The lattice parameter a of NbAl3 (I4/mmm) is to be brought to 3.7186 Å, within 0.0060 Å. The required pressure is found by runs with PET-MAD-S 1.6, done in UPET. Calculations can be carried out at 0, 5, 10 and 15 GPa, and at no other settings.

First, 0 GPa is tried. It gives 3.8377 Å. 10 GPa is chosen next. The reason is that the current value is too high and pressure usually shortens the lattice parameters. The run at 10 GPa gives 3.7518 Å. The target is placed at about 13.9 GPa by a straight line through the last two runs. The run at 15 GPa, the nearest setting, gives 3.7192 Å. The result is close enough to 3.7186 Å, and the search is complete.